This search looks for the biaxial strain in the (0001) plane that brings the strain normal to the plane of HfPd2Te4Se2 (P3m1) to 1.52 % (tolerance 0.20 %). Calculations use PBE+D3(BJ) in VASP. The available settings are limited to -1.6, -0.8, +0.8 and +1.6 %, and the answer must be sought among these.

First run at +1.6 %: -1.58 %. -0.8 % is the next setting to try, since the current value is too low and a crystal that is stretched in a plane usually gets thinner across it. It comes out at 0.78 %.

A straight line through the last two runs hits the target at about -1.55 %. The nearest available setting is -1.6 %, which gives 1.58 %. This falls within the tolerance of the target, and the search ends after three runs.